Here we search 11 crystals that contain phosphorus for a transverse speed of sound of 1.707 km/s within 0.050 km/s. We run PET-MAD-S 1.6 calculations in UPET, one candidate after the other.

Before starting, it helps to look at what is already known. The mean nearest-neighbour distance of each candidate has been calculated before and is given below.

```
candidate           mean nearest-neighbour distance (Å)
Al4SbAsP2 (Amm2)                                   2.44
Al4SbP3 (P-43m)                                    2.43
Al7Ga2As6P3 (Cm)                                   2.41
Al2SbP (P-4m2)                                     2.48
Mo2SbP (P-6m2)                                     2.53
Al5SbAs3P (Cm)                                     2.45
Al2Ga2SbAsP2 (Pm)                                  2.42
AlGa2In3Sb4P2 (C2)                                 2.58
AlIn4As2P3 (R3m)                                   2.52
InP (zinc blende)                                  2.56
GaInBiP (P3m1)                                     2.60
```

Among crystals that contain phosphorus, a larger mean nearest-neighbour distance has mostly gone with a lower transverse speed of sound in earlier results. This tells us where to look first.

The first candidate is Al2SbP, and its transverse speed of sound comes out as 3.200 km/s. The result is above the target, so the next candidate should have a larger mean nearest-neighbour distance. We take GaInBiP, whose mean nearest-neighbour distance is 2.60 Å, and get 1.672 km/s. This result agrees with 1.707 km/s within the tolerance, and the search ends with this crystal after two runs.